Calculations with VASP at the PBEsol level were used to find the pressure for which the density of Al7CoCu4 (Cmm2) lies within 0.030 g/cm³ of 5.595 g/cm³. Only a fixed set of settings could be run, namely 0, 4, 8 and 16 GPa.

The starting point was 4 GPa, where the value came out as 5.192 g/cm³. The last result was too low, and because pressure raises the density, the following run used 8 GPa. It returned 5.337 g/cm³. A linear estimate from the last two results puts the target near 15.1 GPa. I used the closest available setting, 16 GPa, which gave 5.593 g/cm³. With this value inside the tolerance, I ended the search, having made three runs.